### Choosing one of the crystals that contain cadmium by its effective hole mass

My aim was to find a crystal among 12 crystals that contain cadmium with an effective hole mass of 1.21 mₑ, allowing a deviation of 0.06 mₑ. Each candidate was calculated separately with mBJ in VASP. The crystal structures used here had already been relaxed with r2SCAN.

Earlier calculations give the band gap for every candidate. I list them below.

```
candidate             band gap (eV)
Cd6SeS5 (P3m1)                  2.2
Cd4Te3Se (Cm)                   1.6
InCdAsS (R3m)                   1.2
Zn2CdHg2S5 (Imm2)               1.9
AlInCd2O5 (P6_3/mmc)            1.9
MgZn2CdO4 (Pm)                  2.5
Zn3Cd5Te2Se2S4 (Cm)             1.5
Be4CdS5 (R3m)                   2.7
ZnCdTe2 (P3m1)                  1.9
Mg2Zn5CdO8 (Pm)                 2.5
NaCdAgSiS4 (I-4)                2.8
Zn2CdO3 (R3)                    2.0
```

My choice was guided by a trend in earlier results for crystals that contain cadmium: those with a larger band gap mostly also have a larger effective hole mass.

1. I began the search with NaCdAgSiS4 and obtained 1.77 mₑ.
2. The value was too high. I therefore picked Cd6SeS5, with a smaller band gap of 2.2 eV, and got 0.63 mₑ.
3. The value was too low. I therefore picked MgZn2CdO4, with a larger band gap of 2.5 eV, and got 1.23 mₑ.

This crystal matches the target of 1.21 mₑ within the tolerance, which ended my search.